Searching among crystals of four elements for a given mean nearest-neighbour distance

To find a mean nearest-neighbour distance of 2.3057 Å, within 0.0400 Å, among 10 crystals of four elements, we calculate the mean nearest-neighbour distance of single candidates in turn, with SCAN in VASP.

For every candidate the mean atomic mass is known beforehand, and we list it below.

| candidate | mean atomic mass (u) |
|---|---|
| Cs2Pb2I5Br (I4/mmm) | 139.5 |
| SnPb2SeS2 (I4/mmm) | 112.7 |
| CaMgCo4S8 (F-43m) | 39.8 |
| In4BAsP4 (Imm2) | 66.9 |
| VCo2NiSi2 (P2_1/m) | 47.3 |
| ZnCdAsCl (P-6m2) | 72.0 |
| LaLuAl2O6 (P-3m1) | 46.4 |
| TiAlCoNi (P4mm) | 48.1 |
| ScV2N2Cl (P-6m2) | 35.1 |
| Sc2AlInN4 (Cmmm) | 36.0 |

Among crystals of four elements, a higher mean atomic mass has mostly gone together with a larger mean nearest-neighbour distance in earlier results, and this guides our choice.

Starting with In4BAsP4, we obtain 2.4286 Å. Since we are above the target, we choose a crystal with a lower mean atomic mass. TiAlCoNi, at 48.1 u, gives 2.4887 Å. The value for TiAlCoNi lies further from the target, which the rule of thumb did not predict. So the mean atomic mass is not all that matters, and we go on. Since we are above the target, we choose a crystal with a lower mean atomic mass. ScV2N2Cl, at 35.1 u, gives 2.0715 Å. By a straight-line estimate, we want a mean atomic mass of about 42.4 u. The remaining candidate closest to this is CaMgCo4S8, at 39.8 u, and it gives 2.3189 Å. This value is within the tolerance, so this crystal is the one we wanted.